This entry tracks a search over pressure for GaInN2 (P3m1). The target is a band gap of 1.01 eV within 0.01 eV, and each run uses G0W0@LDA in ABINIT 10.8.3. Relaxation of the structures was done separately, with PBEsol, ahead of these runs. Available settings for the runs: 0, 3, 6 and 9 GPa, and no others.

Starting point 6 GPa yields 1.18 eV. The value lies above the target. Since one run cannot tell which direction helps, a second is made at 0 GPa, with 1.01 eV. Close enough to 1.01 eV. Done after two runs.